### Finding a crystal with a chosen band gap among crystals of space group C2

The task is to find a crystal among 11 crystals of space group C2 whose band gap is 1.963 eV. A deviation of 0.200 eV is allowed. We calculate one candidate after another with MS2 in GPAW. The structures used here come from an earlier relaxation with r2SCAN.

The table below lists the candidates with their known mean atomic mass.

<table>
<tr><th>candidate</th><th>mean atomic mass (u)</th></tr>
<tr><td>YInSi2O7</td><td>34</td></tr>
<tr><td>GaInCu2W4O16</td><td>54</td></tr>
<tr><td>ScInSi2O7</td><td>30</td></tr>
<tr><td>KInP2S7</td><td>40</td></tr>
<tr><td>Si2GeCO8</td><td>22</td></tr>
<tr><td>Hf2Si3Ge</td><td>86</td></tr>
<tr><td>V2Si3Ge</td><td>43</td></tr>
<tr><td>Ti2Si3Ge</td><td>42</td></tr>
<tr><td>Ge2SnS6</td><td>51</td></tr>
<tr><td>YScSi2O7</td><td>27</td></tr>
<tr><td>Ti2WSi2Ge4</td><td>70</td></tr>
</table>

Among crystals of space group C2, a higher mean atomic mass mostly goes with a smaller band gap. This is known from earlier results. It guides the choice of candidates.

We begin with ScInSi2O7, which gives 4.049 eV.

This is too high. So we pick a crystal with a higher mean atomic mass: Ge2SnS6, with 51 u. It gives 2.083 eV.

The tolerance is met. We have found the crystal we were looking for.